The biaxial strain in its plane at which Bi2SbAsTe3Se3 (single layer) reaches a chosen mean nearest-neighbour distance

For Bi2SbAsTe3Se3 (single layer), the aim was to find the biaxial strain in its plane at which the mean nearest-neighbour distance reaches 2.801 Å, to within 0.001 Å. The calculations were made with PBEsol in the unnamed code. Only the settings -2, -1, 0, +1 and +2 % can be run, and no values in between.

I began at 0 %, which gave 2.816 Å.

It is known that stretching a crystal usually moves its atoms apart. As the value was too high, the next run used -2 %, and the result was 2.802 Å.

As this is within the tolerance, no further runs were needed. The search took two runs in total.